**A wanted band gap among crystals that contain zinc**

Target: a band gap of 1.49 eV, tolerance 0.09 eV, among 11 crystals that contain zinc. The calculations use PW91 in SIESTA 5.4.2 and treat one candidate at a time. Structure relaxation precedes these calculations and uses PBE.

Already known for each candidate is the mean atomic mass, listed here:

```
candidate           mean atomic mass (u)
ZnCdSn2O6 (Cm)                      51.1
Zn4Cd4Te7S (Cm)                    102.3
V2Zn2O7 (C2/m)                      31.3
Ba4Zn3CdSe4O4 (Pm)                  77.4
Mn4ZnCdS8 (F-43m)                   46.7
MgZn2O3 (Imm2)                      33.8
ZnGa2S4 (I-4)                       47.6
Mn2ZnIn8Cu (P422)                   96.4
Zn5SeS4 (R3m)                       53.4
Sr2Zn5Ag5 (P6mm)                    86.8
Zn2Cd2HgS5 (Cm)                     71.6
```

Earlier results for crystals that contain zinc show a trend: as the mean atomic mass grows, the band gap mostly falls. This trend steers the choice of the next candidate.

1. For Mn4ZnCdS8, the first candidate, the calculation gives 0.00 eV.
2. The result stays under the target. The next candidate, V2Zn2O7, has a lower mean atomic mass (31.3 u) and gives 2.33 eV.
3. A straight line through the last two results puts the target at a mean atomic mass of about 36.9 u. Of the remaining candidates, MgZn2O3 comes closest (33.8 u) and gives 1.55 eV.

The result matches the target of 1.49 eV within the tolerance. This is the crystal the search looks for.